At what strain along [001] under uniaxial stress does the density of CaWO4 (I4_1/a) reach 5.861 g/cm³, within 0.010 g/cm³? Calculations with MACE-MPA-0 in MACE 0.3.16 answer this. No setting other than -3, -1.5, 0, +1.5 and +3 % is open for a run.

First run: 5.814 g/cm³ at 0 %. The value so far is too low. It is known that stretching a crystal usually lowers its density. The next setting is therefore -3 %. It gives 5.909 g/cm³. A straight line through the last two runs reaches the target at about -1.5 %. The nearest available setting is -1.5 %. It gives 5.863 g/cm³. This is within the tolerance of the target. The search ends.